Reaching a chosen transverse strain in SrZrO3 (Pnma) by adjusting the strain along [010] under uniaxial stress

The target is a transverse strain of 0.181 % (within 0.040 %) for SrZrO3 (Pnma). Calculations with rev-vdW-DF2 in CP2K 2026.2 locate the required strain along [010] under uniaxial stress. Within this study, simulations are restricted to -1.5, -0.75, +0.75 and +1.5 %.

Starting from +0.75 %, the result is −0.169 %.

At this stage the result is too low. It is known that a crystal that is stretched in one direction usually shrinks across it. The search therefore moves to −0.75 %, which yields 0.173 %.

This lies within the tolerance of the target, so the search ends after two runs.